### Controlling the density of Al2AsP (R3m) through the share of P replaced by Sb

To locate the share of P replaced by Sb giving a density of 3.016 g/cm³ (within 0.050 g/cm³) for Al2AsP (R3m), a series of MACE-MPA-0 calculations was run in MACE. The grid of settings comprised 0, 33.3, 66.7 and 100 % only.

The initial setting was 100 %, giving 3.949 g/cm³. Since the result from the extreme setting used first was too high, all remaining candidates lay on one side of it. The run with 33.3 % followed and yielded 3.393 g/cm³. The change was in the right direction but insufficient. Continuing to 0 % gave 3.026 g/cm³. This lay close enough to the target of 3.016 g/cm³, and the search stopped after three runs.